## Looking through crystals of three elements to match a required mean nearest-neighbour distance

I wanted to find out which of 8 crystals of three elements had a mean nearest-neighbour distance of 2.2245 Å, within 0.0300 Å. The candidates were calculated one at a time with PBEsol in VASP. Before the search began, the mean atomic mass of each candidate was known. It is given below.

| candidate | mean atomic mass (u) |
|---|---|
| ZrTiSe4 (Cmmm) | 75.83 |
| CaCo2O4 (spinel) | 31.71 |
| GaAl3As4 (R3m) | 56.29 |
| Co6NiPd (Pm) | 64.84 |
| GaAs2N3 (P3m1) | 43.60 |
| Ti2Zn5Rh (I4/mmm) | 65.69 |
| CsPbBr3 (Amm2) | 115.96 |
| Mg2ZnO3 (Immm) | 27.00 |

For crystals of three elements, earlier results had shown that a higher mean atomic mass mostly went with a larger mean nearest-neighbour distance. The next candidate was chosen with this in mind. I started with GaAs2N3, which gave 1.9401 Å. This was too low, so a crystal with a higher mean atomic mass was chosen next: Ti2Zn5Rh, whose mean atomic mass was 65.69 u. It gave 2.6517 Å. A straight line through the last two results put the target at a mean atomic mass of about 52.43 u. Of the remaining candidates, GaAl3As4 came closest, with 56.29 u, and it gave 2.4575 Å. The search was stopped because no untried candidate had a mean atomic mass between 43.60 u and 56.29 u, which was the range where the results and the search rule placed the wanted crystal. The nearest value found was 2.4575 Å, for GaAl3As4.